At which pressure does the mean nearest-neighbour distance of ZnCd3Se4 (Pm) come to 2.488 Å, within 0.005 Å? This was determined from PBEsol calculations performed in VASP 6.6.1. Runs are available at 0, 2, 4 and 8 GPa and at no other settings.

The search started at 0 GPa, where the value obtained was 2.541 Å.

The next setting, 4 GPa, was selected on physical grounds: the value so far was too high, and pressure usually brings the atoms closer together. This run gave 2.489 Å. With this value inside the tolerance, the search was concluded.